Adjusting share of Al replaced by In to reach a target density for AlP (zinc blende)

This section determines the share of Al replaced by In for which the density of AlP (zinc blende) is 3.04 g/cm³ within 0.10 g/cm³. All runs use SevenNet-0 in SevenNet. Runs are available at 0, 25, 50, 75 and 100 % and at no intermediate or further settings.

The first calculation is done at 100 % and gives 4.58 g/cm³.
With the first run at the edge of the range giving too high a value, the search could only move in one direction. 50 % was therefore used next and gave 3.61 g/cm³.
Drawing a straight line through the last two points puts the target near 21 %. The run at 25 %, the nearest available setting, gives 3.00 g/cm³.
The result is within the tolerance, which ends the search. In total, three runs were needed.